### Crystals of space group I4mm: finding a crystal by its formation energy

Among 9 crystals of space group I4mm, find one with a formation energy of -0.385 eV/atom to within 0.060 eV/atom. Each candidate needs its own AM05 calculation in SIESTA 5.4.2.

Each candidate's volume per atom is already known from earlier work. Here they are.

```
candidate  volume per atom (Å³)
HfCuPbO4                  12.97
HfWO5                     19.12
KLi2CuO2                  13.27
LaAl3Cu                   19.17
HfWSe5                    39.40
LaAl3Ag                   20.65
LaGa3Pt                   19.69
HfWS5                     33.80
Li2TlCuO2                 12.64
```

For crystals of space group I4mm, earlier results link volume per atom and formation energy. Where the volume per atom is larger, the formation energy is mostly higher too. That steers the search. Our first choice is KLi2CuO2. The calculation gives -1.298 eV/atom. A larger volume per atom should bring the value up. So we try LaAl3Ag, at 20.65 Å³. The result is -0.410 eV/atom. That is the crystal we wanted. It took two runs.